# Screening films with (100) faces for a crystal with a given electron affinity

To find a crystal among 10 films with (100) faces whose electron affinity is 2.094 eV, within 0.100 eV, we run PBE calculations in GPAW for one candidate at a time.

The table below lists the band gap of each candidate, taken from earlier calculations.

<table>
<tr><th>candidate</th><th>crystal structure</th><th>film</th><th>band gap (eV)</th></tr>
<tr><td>CsPbBr3(100)</td><td>I4/mcm</td><td>4.2 Å</td><td>1.910</td></tr>
<tr><td>Si2GeC(100)</td><td>Pmn2_1</td><td>6.9 Å</td><td>0.367</td></tr>
<tr><td>SrClF(100)</td><td>P4/nmm</td><td>6.2 Å</td><td>5.179</td></tr>
<tr><td>CdSnO3(100)</td><td>C2/m</td><td>11.6 Å</td><td>0.827</td></tr>
<tr><td>SrCdGeTe4(100)</td><td>P-42m</td><td>4.2 Å</td><td>1.281</td></tr>
<tr><td>BaSrZrHfO6(100)</td><td>I-4</td><td>11.7 Å</td><td>3.635</td></tr>
<tr><td>PbSbBrO2(100)</td><td>I4mm</td><td>5.9 Å</td><td>1.169</td></tr>
<tr><td>Al3B2P5(100)</td><td>Imm2</td><td>7.2 Å</td><td>0.946</td></tr>
<tr><td>K4NaCl5(100)</td><td>C2/m</td><td>6.4 Å</td><td>3.017</td></tr>
<tr><td>TiWO5(100)</td><td>Pmn2_1</td><td>7.6 Å</td><td>2.208</td></tr>
</table>

Since earlier results for films with (100) faces show that a larger band gap mostly goes with a smaller electron affinity, this trend serves as a guide in the search.

Starting with CdSnO3(100), we obtain 6.078 eV. The result is too high. Following the rule of thumb, we pick SrClF(100), which has a larger band gap of 5.179 eV, and obtain 1.808 eV. This is too low, so we turn to a crystal with a smaller band gap: BaSrZrHfO6(100), with 3.635 eV. It gives 2.110 eV. This crystal is the one we were looking for, found after three runs.